**Search for a target effective electron mass among crystals of space group P3m1**

Which of 11 crystals of space group P3m1 has an effective electron mass of 0.457 mₑ, within 0.020 mₑ? The effective electron mass is calculated for one candidate at a time with LDA in GPAW. The crystal structures were relaxed beforehand with PBE+D3(BJ). From earlier calculations, the candidates have the following minimum direct gaps.

```
candidate,minimum direct gap (eV)
HgPb2I6,1.47
AlGa4In3S8,0.99
Hf2Sn2SeS7,1.02
W4SeS7,1.38
CdPb2I6,1.91
AlGa2InSe4,0.67
PtSnS4,1.35
Hf2SeS3,1.22
WMoTe2Se2,1.18
ZnPb2I6,1.62
HfSn3Se6S2,0.76
```

In earlier results for crystals of space group P3m1, those with a larger minimum direct gap mostly showed a larger effective electron mass. Candidates are chosen with this in mind. PtSnS4 is taken first and gives 0.547 mₑ. The value is too high. WMoTe2Se2 is calculated next, because its minimum direct gap of 1.18 eV is smaller. The result is 0.455 mₑ. The search ends here, as this crystal fulfils the requirement.